### Transverse speed of sound among crystals of four elements

To find which of 12 crystals of four elements came to a transverse speed of sound of 2.42 km/s, within 0.04 km/s, candidates were calculated singly in MACE with MACE-MPA-0. The following table lists the mean nearest-neighbour distance of every candidate, as obtained in earlier calculations.

```json
[
  {"candidate": "Zn3CdSe2S2", "structure": "R3m", "mean nearest-neighbour distance (Å)": 2.4237},
  {"candidate": "AlGaIn2N4", "structure": "P-42m", "mean nearest-neighbour distance (Å)": 1.9902},
  {"candidate": "Sr2HfTaO6", "structure": "P4/mmm", "mean nearest-neighbour distance (Å)": 2.2066},
  {"candidate": "SiSnN2O", "structure": "Cc", "mean nearest-neighbour distance (Å)": 1.7495},
  {"candidate": "HfCoNiSi2", "structure": "C2/m", "mean nearest-neighbour distance (Å)": 2.3740},
  {"candidate": "ScIn3Cu4O8", "structure": "C2/m", "mean nearest-neighbour distance (Å)": 1.9379},
  {"candidate": "BaCaTi2O6", "structure": "P4mm", "mean nearest-neighbour distance (Å)": 2.0383},
  {"candidate": "SrHfRu2Si2", "structure": "P4mm", "mean nearest-neighbour distance (Å)": 2.6076},
  {"candidate": "Y2TaNbO8", "structure": "Pnc2", "mean nearest-neighbour distance (Å)": 1.9961},
  {"candidate": "AlGaSbP", "structure": "P222_1", "mean nearest-neighbour distance (Å)": 2.4745},
  {"candidate": "AlWMoC", "structure": "P3m1", "mean nearest-neighbour distance (Å)": 2.3235},
  {"candidate": "Co2NiIrGe4", "structure": "Pm", "mean nearest-neighbour distance (Å)": 2.3853}
]
```

The search was guided by a trend seen earlier for crystals of four elements: where the mean nearest-neighbour distance was larger, the transverse speed of sound was mostly lower.

The first candidate was HfCoNiSi2, whose transverse speed of sound came out as 3.15 km/s. To bring the value down, SrHfRu2Si2 was calculated next, its mean nearest-neighbour distance being 2.6076 Å and thus larger. The result was 2.38 km/s. This was the crystal sought, and the search ended after two runs.